### Adjustment of strain along [1-100] under uniaxial stress toward a set uniaxial stress for Ag (R-3m)

The target was a uniaxial stress of -1.4 GPa for Ag (R-3m), within 0.2 GPa, reached by varying the strain along [1-100] under uniaxial stress. The calculations used r2SCAN in VASP 6.6.1. Runs were possible only at -3, -1.5, +1.5 and +3 %.

A first calculation at -3 % returned -2.6 GPa. It is known that more stretching needs more tensile stress. Because the current value was too low, -1.5 % was chosen next. It gave -1.4 GPa. The result fell inside the tolerance, so no further runs were made. The search took two runs.